This search looks for the strain along [001] under uniaxial stress that brings the density of NiPt2IrSi4 (Pm) to 10.927 g/cm³, within 0.010 g/cm³, using PET-MAD-S 1.6 in UPET. Calculations are available at -1.5, 0, +1.5 and +3 % and at no other settings.

The first run, at -1.5 %, gives 11.124 g/cm³. Current result too high, and stretching a crystal usually lowers its density, so the search moves to 0 %. Result: 11.064 g/cm³.

The last two runs give a linear estimate of about +3.4 %. Nearest available: +3 %, with 10.928 g/cm³. Close enough to 10.927 g/cm³, and the search stops here.

All runs above, in order of execution:

| strain (%) | density (g/cm³) |
|---|---|
| -1.5 | 11.124 |
| 0 | 11.064 |
| 3 | 10.928 |